# Finding the pressure that gives TiCu (P4/nmm) a chosen density

At which pressure does the density of TiCu (P4/nmm) reach 6.585 g/cm³, to within 0.010 g/cm³? Calculations with PBE in CP2K are used to find out. Only the settings 0, 1.5, 3, 4.5 and 6 GPa are available for calculation.

We begin at 0 GPa, which gives 6.385 g/cm³. The value so far is too low. Since pressure raises the density, the next setting to try is 1.5 GPa, which gives 6.458 g/cm³. A straight line through the last two runs reaches the target at about 4.1 GPa. The nearest available setting is 4.5 GPa, which gives 6.591 g/cm³. This is within the tolerance of the target, and the search is complete.